Which strain along [111] under uniaxial stress gives ZrW2 (cubic Laves) a volume per atom of 18.73 Å³, within 0.02 Å³? Calculations with PET-MAD-S 1.6 in UPET settle this. We pick the answer from -1.2, 0, +1.2 and +2.4 %, because those are the only settings we can run.

Our first run uses 0 % and returns 18.62 Å³.

With the value too low, we turn to +2.4 %, because stretching a crystal usually gives it more volume. This run gives 18.85 Å³.

Fitting a straight line to the last two runs puts the target near +1.1 %. We take +1.2 %, the closest setting, which yields 18.74 Å³.

With this result inside the tolerance, the search is complete.